Picking a crystal by its elastic constant C33 from crystals of space group P-6m2

We search 8 crystals of space group P-6m2 for one with an elastic constant C33 of 58.6 GPa, allowing 1.0 GPa either way. Each candidate is calculated on its own, with PBE+D3(BJ) in SIESTA.

The table below lists the volume per atom for each candidate, taken from earlier calculations.

```
candidate  volume per atom (Å³)
KPb2PCl2                   28.8
KSr2AsCl2                  31.1
KSr2AsBr2                  33.5
Na6BiSb                    28.8
AlGaIn2O6                  11.5
Ga2TeSe                    27.9
Rb3BrCl2                   37.4
Cs3BrCl2                   43.6
```

For crystals of space group P-6m2, a larger volume per atom mostly goes with a lower elastic constant C33, as earlier results show. That helps us decide which candidate to try.

For KPb2PCl2, the first one we try, the elastic constant C33 is 68.1 GPa. Too high. So we look for a larger volume per atom and choose KSr2AsCl2, at 31.1 Å³. Its result is 58.3 GPa. This is the one we were after, with the target of 58.6 GPa met, and the search ends after two runs.